The aim is to find the shear strain between [110] and [001] at which SrTiO3 (I4/mcm) has a minimum direct gap of 2.497 eV to within 0.003 eV. Each run is an r2SCAN calculation in Quantum ESPRESSO. The calculations start from structures that had already been relaxed with PBEsol. Only 0, +1.5, +3 and +4.5 % can be used as settings for the runs.

A first calculation at +4.5 % returns 2.411 eV.

Too low a value from the first run, made at the outermost setting, leaves one side to search. Running +3 % next yields 2.459 eV.

The last two runs, joined by a straight line, point to about +1.8 %. At +1.5 %, the nearest setting available, the result is 2.490 eV.

The last step went the right way but not far enough. Going further, to 0 %, gives 2.505 eV.

Between the neighbouring settings 0 % and +1.5 %, the result crosses 2.497 eV, but neither setting lands within the tolerance. The nearest result is 2.490 eV, at +1.5 %. Interpolating linearly between the two gives about +0.8 % for the target.